# Finding the pressure at which SrSe (rock salt) reaches a set volume per atom

This search varies the pressure for SrSe (rock salt). The target volume per atom is 28.7 Å³, within 0.1 Å³. Each run is a calculation with PBE in ABINIT 10.8.3. Only the settings 0, 1, 2 and 4 GPa can be computed.

First run at 1 GPa. Result: 30.4 Å³. Result so far: too high. From physics, pressure lowers the volume per atom. The search therefore continues with 4 GPa, which gives 28.7 Å³. The result is close enough to the target. No further run is needed.